The question is which of 10 crystals of space group P-4m2 reaches an elastic constant C13 of 43 GPa, to within 1 GPa. Each candidate is calculated separately with LDA, using GPAW 26.7.0. The table below lists the mean nearest-neighbour distance for each candidate. These values come from earlier calculations.

\begin{tabular}{lr}
\hline
candidate & mean nearest-neighbour distance (Å) \\
\hline
InAlSb2 & 2.682 \\
BeHgS2 & 2.218 \\
GaInAs2 & 2.493 \\
Al3GaSb4 & 2.634 \\
InBSb2 & 2.433 \\
MgZnO2 & 1.945 \\
GaAlP2 & 2.352 \\
MgHgS2 & 2.446 \\
GaInP2 & 2.406 \\
GaInSb2 & 2.672 \\
\hline
\end{tabular}

The choice is guided by earlier results for crystals of space group P-4m2. In these, the crystals with a larger mean nearest-neighbour distance mostly have a lower elastic constant C13. The first calculation is for InBSb2 and gives 52 GPa. This is too high, so the next candidate should have a larger mean nearest-neighbour distance. We take MgHgS2, whose mean nearest-neighbour distance is 2.446 Å. It gives 57 GPa. Here the rule of thumb fails. The result for MgHgS2 moved away from the target, so the mean nearest-neighbour distance is not the whole story. We keep searching. To lower the result, we choose a larger mean nearest-neighbour distance. The candidate Al3GaSb4 (2.634 Å) gives 43 GPa. Al3GaSb4 meets the target with 43 GPa. The search took three runs.